# Reaching a set volume per atom in Cd4TeSe2S (Pm) by changing the strain along [010] under uniaxial stress

Target: a volume per atom of 30.491 Å³ for Cd4TeSe2S (Pm), with a tolerance of 0.010 Å³. We vary the strain along [010] under uniaxial stress and calculate each case with PBE in VASP 6.6.1. Any run has to use one of -1.5, -0.75, 0, +0.75 and +1.5 %. Settings in between are not available.

Starting from 0 %, we obtain 30.359 Å³. So far the result is too low. The physics helps here: stretching a crystal usually gives it more volume. Following that, we run +1.5 % and obtain 30.495 Å³. That is within the tolerance, so the search stops here. An interpolation between the runs puts the exact target, 30.491 Å³, near +1.456 %.